The aim is the biaxial strain in the (001) plane at which ZrHf4N5 (Immm) has a mean nearest-neighbour distance of 2.247 Å, to within 0.001 Å. Calculations use r2SCAN in VASP 6.6.1. Only the settings 0, +0.5, +1 and +1.5 % are available for calculation, and no values in between can be run.

At 0 %, the first calculation gives 2.244 Å. It is known that stretching a crystal usually moves its atoms apart. Because the current value is too low, the next run used +1 % and obtained 2.250 Å. A linear estimate puts the target at roughly +0.50 %, so the next run is at +0.5 %, the closest setting. It gives 2.247 Å. This is within the tolerance. The search is complete after three runs.